Selecting from crystals of space group Pmc2_1 by longitudinal speed of sound

The task is to find a crystal with a longitudinal speed of sound of 3.9 km/s, within 0.2 km/s, among 9 crystals of space group Pmc2_1. The longitudinal speed of sound of each candidate is computed separately with PET-MAD-S 1.6 in UPET.

From earlier calculations, the candidates have the following volume per atom:

| candidate | volume per atom (Å³) |
|---|---|
| Cs2Pb2I3Br3 | 42.58 |
| HfVB2 | 11.02 |
| ZnCdSe2 | 25.64 |
| Bi2SeSI2 | 33.86 |
| HfPtSi2 | 16.29 |
| SrTaNO2 | 13.27 |
| ZrPdSi2 | 16.40 |
| PdPtSiGe | 15.62 |
| MgZnSe2 | 24.53 |

In earlier results for crystals of space group Pmc2_1, crystals with a larger volume per atom mostly have a lower longitudinal speed of sound. This rule, which applies to crystals of space group Pmc2_1, directs the search.

1. Start with Bi2SeSI2. The result is 1.8 km/s.
2. The result is below target, so a smaller volume per atom is called for. ZrPdSi2 has 16.40 Å³ and comes out at 5.6 km/s.
3. Linear estimate from the last two points: a volume per atom of about 24.21 Å³. The closest remaining candidate is MgZnSe2, at 24.53 Å³, which gives 4.4 km/s.
4. From the last two results, a linear estimate gives a volume per atom of roughly 27.92 Å³. Among the candidates left, ZnCdSe2 is nearest with 25.64 Å³. The result is 3.9 km/s.

The search therefore ends with this crystal.